The target was a change in volume per atom of −1.6 % for Ta2Co3Mo3 (Amm2), within 0.2 %, reached by varying the pressure. The calculations used EAM in LAMMPS 22 Jul 2025. Runs were possible only at 2.5, 5, 7.5 and 10 GPa.

At 7.5 GPa, the first run gave −4.1 %.

Since the result was too low and the direction was not yet known, a run at 5 GPa was added. It returned −2.8 %.

A straight line through the last two runs reached the target at about 2.7 GPa. The nearest available setting, 2.5 GPa, gave −1.5 %.

The tolerance was met at this point, and the search for −1.6 % was complete.